Let us find, among 8 crystals of space group I-4m2, one whose effective hole mass is 1.0 mₑ within 0.1 mₑ. We calculate the candidates one by one with PBE in VASP.

For each candidate, the band gap is known from earlier calculations and is shown in the table.

| candidate | band gap (eV) |
|---|---|
| Be5TeS4 | 1.506 |
| NbSi2BiO8 | 1.089 |
| Al2GaSb3 | 0.580 |
| ScTaSi2O8 | 3.573 |
| Si6GeC7 | 1.360 |
| Al3AsP2 | 1.521 |
| AlTlH4 | 2.367 |
| CsAlH4 | 4.519 |

Earlier results for crystals of space group I-4m2 show that those with a larger band gap mostly have a larger effective hole mass. We use this to guide the choice. As a first try we take NbSi2BiO8. The calculated effective hole mass is 0.6 mₑ. Being below the target, the result points to a larger band gap. For Al3AsP2 (band gap 1.521 eV), the calculation gave 0.3 mₑ. So Al3AsP2 did not behave as the rule of thumb predicts. The band gap does not tell the whole story, but we continue the search. Since the result is too low, ScTaSi2O8 comes next. Its band gap of 3.573 eV is larger. The calculation gives 2.6 mₑ. A straight line through the last two results puts the target at a band gap of about 2.146 eV. Of the remaining candidates, AlTlH4 comes nearest (2.367 eV), and it gives 1.0 mₑ. The result is close enough, so the search can stop here with this crystal.